The aim was a density of 6.678 g/cm³ for NbWSeS3 (P3m1), with a tolerance of 0.020 g/cm³, reached by varying the biaxial strain in the (0001) plane. All runs were done in VASP at the rev-vdW-DF2 level. Runs were available for -1.5, 0, +1.5 and +3 %, and only for these.

A first run was made at 0 %. It gave 6.513 g/cm³.

-1.5 % was run next and gave 6.682 g/cm³. It lay on the side indicated by physics, since stretching a crystal usually lowers its density and the value so far had been too low.

The result lay within the tolerance of the target, so no further runs were made.